Among 10 crystals of three elements, we searched for one with a mean nearest-neighbour distance of 2.00 Å to within 0.03 Å. Each candidate was calculated in turn with SevenNet-l3i5 as implemented in SevenNet 0.13.0. The table below gives the known mean atomic mass for each candidate.

| candidate | structure | mean atomic mass (u) |
|---|---|---|
| Al3SbAs2 | Cm | 59 |
| YMn2O4 | C2/c | 38 |
| TaReB4 | P-6m2 | 68 |
| Zn7SeS6 | R3m | 52 |
| Zn3CuO4 | Cm | 40 |
| Ba2SrO3 | P-3m1 | 68 |
| SrZrO3 | Cmcm | 45 |
| CdSnF6 | R-3 | 43 |
| LaAlSe3 | P6_3/mmc | 81 |
| La4BiSb | I4mm | 148 |

In earlier results for crystals of three elements, crystals whose mean atomic mass is higher mostly have a larger mean nearest-neighbour distance. We rely on this trend when selecting candidates.

The first candidate was CdSnF6, with a mean nearest-neighbour distance of 2.04 Å.

With the result above the target, we turned to Zn3CuO4, whose mean atomic mass of 40 u is lower. It yielded 1.99 Å.

It is therefore the crystal that was looked for. The search required two runs.